In this part we want to find the biaxial strain in the (001) plane at which the mean nearest-neighbour distance of AlP (zinc blende) reaches 2.3567 Å, within 0.0020 Å. To answer this we ran calculations with PET-OMAD-S in UPET 0.3.1. Our choice was restricted to the settings we could actually run, which were -1.5, 0, +1.5 and +3 %.

At 0 %, the result is 2.3689 Å. Since stretching a crystal usually moves its atoms apart and our value was too high, it made sense to try -1.5 % next. That run gave 2.3577 Å. We stopped here, since this result is within the tolerance. In total the search took two runs.